### Matching a wanted band gap among crystals that contain oxygen

Among 14 crystals that contain oxygen, we look for one with a band gap of 3.93 eV, within 0.20 eV. The band gap is calculated with r2SCAN in VASP 6.6.1 for one candidate after another.

Before any calculation, we already know the mean atomic mass of each candidate, as listed below.

```
candidate   structure  mean atomic mass (u)
HfSi7O16           P1                    26
Al5HO8         P6_3mc                    19
Al2O3            Pnnm                    20
Be2TeO           P3m1                    40
YbBiSb2O4      P4/mmm                    86
MgO                Pm                    20
HfO2         P4_2/nmc                    70
Zn3Sb4O6F6      I-43m                    47
BaO         rock salt                    77
TiO2             C2/m                    27
ZrO2           Pca2_1                    41
MnO         rock salt                    35
Al3GaO6            R3                    25
HfTi3O8          Pmm2                    38
```

Among crystals that contain oxygen, a higher mean atomic mass has mostly gone together with a smaller band gap in earlier results, and this guides our choice. We begin with Be2TeO, for which the calculation gives 0.00 eV. Since we are below the target, we choose a crystal with a lower mean atomic mass. Al2O3, at 20 u, gives 4.12 eV. That is close enough to the target of 3.93 eV, so this crystal is our answer.